Candidates among crystals that contain cobalt with a prescribed minimum direct gap

Calculations with PBEsol in CP2K 2026.2, performed for one candidate at a time, were used to find which of 12 crystals that contain cobalt has a minimum direct gap of 0.88 eV, within 0.03 eV.

As a starting point, the following table gives the volume per atom of each candidate from earlier calculations.

| candidate | structure | volume per atom (Å³) |
|---|---|---|
| NaCoO2 | R-3m | 9.4 |
| LiCoSe2 | R-3m | 16.6 |
| LiCoO2 | R-3m | 7.9 |
| KCoO2 | R-3m | 10.9 |
| Na3Co3GeO8 | P2/m | 10.2 |
| NbCoSn | half-Heusler | 17.5 |
| TiCoBi | half-Heusler | 18.0 |
| VCoSi | half-Heusler | 12.9 |
| TaCoSi | half-Heusler | 14.5 |
| ZrCoBi | half-Heusler | 19.9 |
| TaCoSn | half-Heusler | 17.4 |
| VCoSn | half-Heusler | 16.1 |

Guided by earlier results for crystals that contain cobalt, candidates were chosen on the basis that a larger volume per atom mostly goes with a larger minimum direct gap among them. For VCoSn, the first candidate, the calculated minimum direct gap is 1.11 eV. Next, VCoSi was chosen for its smaller volume per atom of 12.9 Å³, since the previous value was too high. It yields 1.05 eV. With the value above the target, we turned to KCoO2, whose volume per atom is smaller at 10.9 Å³, giving 1.03 eV. Being too high, the value calls for a smaller volume per atom. For NaCoO2, with 9.4 Å³, the result is 0.88 eV. The search among crystals stopped here, with the sought crystal identified after four runs.